At which biaxial strain in the (010) plane does the minimum direct gap of Mg3ZnO4 (Pmm2) reach 2.766 eV, give or take 0.006 eV? Calculations with PBEsol in VASP 6.6.1 can answer that. Runs are possible at -1.5, -0.75, 0, +0.75 and +1.5 %, and at no other settings.

To begin with, a run at 0 % gives 2.792 eV. That lies above the target. To see which way to go, a second run is made at +1.5 %, and it gives 2.739 eV. The linear estimate from the last two runs is about +0.74 %. The nearest setting to that is +0.75 %, and the run there gives 2.764 eV. This is close enough to the target of 2.766 eV, and the search stops.